# Locating the thickness of a film with (110) faces at which Li3Sb (Fm-3m) attains a given band gap

A series of PBEsol calculations in VASP 6.6.1 was undertaken to establish the thickness of a film with (110) faces at which the band gap of Li3Sb (Fm-3m) lies within 0.020 eV of 0.532 eV. The available settings are limited to 4.6, 6.9, 9.2 and 11.5 Å, and calculations at intermediate values are not possible.

The initial run was made at 6.9 Å and produced 0.620 eV. The value exceeds the target, but from one run it cannot be told which way to go. A second calculation at 4.6 Å was carried out for this reason and yielded 0.526 eV. The run at 4.6 Å, with 0.526 eV, satisfies the target of 0.532 eV. In total, two runs were made.